### A screen of crystals that contain tin by band gap

This page records a search among 10 crystals that contain tin for a band gap of 3.548 eV (tolerance 0.200 eV). Each candidate was calculated individually with HSE06@PBE as implemented in GPAW. The crystal structures used here had previously been relaxed with PBEsol.

The following table gives the previously known mean atomic mass for every candidate.

| candidate | structure | mean atomic mass (u) |
|---|---|---|
| Zr2HfSnO8 | I-4 | 51 |
| CsTlSnCl6 | F-43m | 74 |
| Ge4SnTe5 | Cm | 105 |
| SiGeSn2O8 | Cmm2 | 39 |
| Cs2GeSnI6 | P4/m | 122 |
| ZrSn2Pb3O9 | Pmm2 | 73 |
| PtSn3SeS7 | R3m | 71 |
| Sr3ZrHfSnO9 | Amm2 | 53 |
| ZnHgSnTe3 | Imm2 | 128 |
| ZrHfSn2Pb4O12 | Amm2 | 76 |

In earlier results for crystals that contain tin, crystals with a higher mean atomic mass have mostly shown a smaller band gap. This observation is used to choose among the candidates.

The first candidate is ZnHgSnTe3, whose band gap comes out as 0.571 eV. The value lies below the target. ZrHfSn2Pb4O12, whose mean atomic mass is lower at 76 u, is therefore calculated next and gives 3.438 eV. This is the crystal that was looked for, and the search concludes after two runs.